### Searching crystals of three elements for a wanted effective hole mass

This entry searches 9 crystals of three elements for one with an effective hole mass of 0.745 mₑ, allowing 0.020 mₑ. I calculate candidates in turn with LDA, using FLEUR MaX-R8.1. The crystal structures had been relaxed with PBEsol before these calculations. Below, the candidates are listed with their band gap, taken from earlier calculations.

```
candidate,structure,band gap (eV)
Ga3AlN4,Pm,2.42
YInN2,R-3m,1.11
Sr2PBr,R-3m,1.35
BaBrF,P4/nmm,4.57
KLaS2,R-3m,2.47
HfPtSi,half-Heusler,1.34
Lu2InN3,P-3m1,1.03
K2HgF4,I4/mmm,1.72
ZrPtGe,half-Heusler,1.25
```

The choice is guided by earlier results for crystals of three elements. In these, crystals with a larger band gap mostly also have a larger effective hole mass.

The calculation for YInN2, the first candidate, gives 0.424 mₑ. That is too low, so the next candidate should have a larger band gap: KLaS2, with 2.47 eV. It gives 0.748 mₑ. The search is complete after two runs, since this crystal is the one that was looked for.